The task is to find a crystal with an effective electron mass of 0.284 mₑ, within 0.040 mₑ, among 10 crystals of space group Cm. Calculations run one by one with TPSS in VASP. Relaxation of the structures preceded these runs and used r2SCAN. Earlier calculations give the minimum direct gap for every candidate. These values are listed here.

```
candidate   minimum direct gap (eV)
MgZnCd2Te4                    1.312
Zr2TiGeO8                     3.683
MgZnCd2Se4                    1.253
Al5InSb5As                    0.744
Sc2Al3InN6                    2.075
MgZnCd2S4                     1.845
Zr3Hf3N4O6                    3.071
MgZnO2                        1.882
Ba2SrTi3O9                    2.462
Al3InO6                       3.635
```

The search relies on earlier results for crystals of space group Cm. In these, the effective electron mass is mostly larger where the minimum direct gap is larger. First: Al5InSb5As. Result: 0.104 mₑ. That is too low. Next comes a crystal with a larger minimum direct gap: MgZnCd2Se4, at 1.253 eV. It gives 0.118 mₑ. Too low. So the next pick has a larger minimum direct gap. MgZnCd2S4, with 1.845 eV, gives 0.185 mₑ. Drawing a straight line through the last two results gives a minimum direct gap of about 2.720 eV. Ba2SrTi3O9, at 2.462 eV, is the nearest candidate left. Its result is 0.813 mₑ. Linear estimate from the last two results: minimum direct gap of about 1.942 eV. Nearest remaining candidate: MgZnO2, 1.882 eV. Result: 0.264 mₑ. The target was 0.284 mₑ. This crystal meets it. No further candidates are needed.